Screening of crystals of space group I-4m2 for a target effective hole mass

It is to be found which of 10 crystals of space group I-4m2 reaches an effective hole mass of 0.488 mₑ to within 0.100 mₑ. For this, PBE calculations in VASP are run on one candidate at a time.

The following table lists the band gap of the candidates, taken from earlier calculations.

```
candidate	band gap (eV)
Zr2SiSnO8	3.40
Zn4BeSe5	1.51
Zn4CdSe5	0.93
Cs5SrCaP3	0.30
AlGa2P3	1.68
YScAl2Ga4N8	1.71
NbAlSi2O8	3.09
LuTaO4	2.63
Ga2TlP3	0.33
ZrSi2GeO8	1.26
```

The selection is guided by a trend seen in earlier results for crystals of space group I-4m2: where the band gap is larger, the effective hole mass is mostly larger as well.

A first calculation was made for LuTaO4, giving 2.946 mₑ. That is too high, so the next candidate should have a smaller band gap: Ga2TlP3, with a band gap of 0.33 eV. It gives 0.074 mₑ. Drawing a straight line through the last two results gives a band gap of about 0.66 eV for the target. Among those left, Zn4CdSe5 (0.93 eV) is nearest, and it yielded 0.201 mₑ. Since the result was too low, ZrSi2GeO8 was chosen next for its larger band gap of 1.26 eV. A value of 2.102 mₑ was obtained. The search has been concluded without a match. On the basis of the results obtained so far and the rule used to guide the search, the wanted crystal is expected to have a band gap between 0.93 eV and 1.26 eV, but none of the untried candidates falls in that range. The closest result, 0.201 mₑ, was obtained for Zn4CdSe5.